Using PET-OMat-S in UPET, we calculate the formation energy of 16 crystals that contain tin one by one until one reaches 0.268 eV/atom within 0.030 eV/atom.

The following table collects the mean nearest-neighbour distance of the candidates, taken from earlier calculations.

```
candidate,mean nearest-neighbour distance (Å)
Ni3Sn3Sb (Cm),2.60
Si21Ge2Sn (Cm),2.38
Si6GeSn (Cm),2.42
Ge6SnC (P3m1),2.33
Ge11Sn5 (P3m1),2.59
HfSi5SnC5 (P3m1),1.97
SiSn3C4 (P-43m),2.03
Si3Ge5SnPb (Cm),2.48
CsSnIBrCl (Pmm2),3.11
Ni3Cu3Sn2 (R3m),2.59
GeSnC2 (P2_1/m),1.83
Ni3Sn2BiSb (Pm),2.62
GeSnC14 (P-42m),1.68
Sn3P2S3 (P-62m),2.62
GeSn (NiAs type),2.94
Si4GeSn5 (Imm2),2.57
```

Earlier results for crystals that contain tin show that those with a larger mean nearest-neighbour distance mostly have a lower formation energy. This guides the choice of candidates.

Our first calculation, on Ni3Sn2BiSb, returns −0.148 eV/atom. Too low. The next candidate, Ge6SnC, has a smaller mean nearest-neighbour distance (2.33 Å) and yields 0.256 eV/atom. This crystal is the one the search looks for, so it ends here.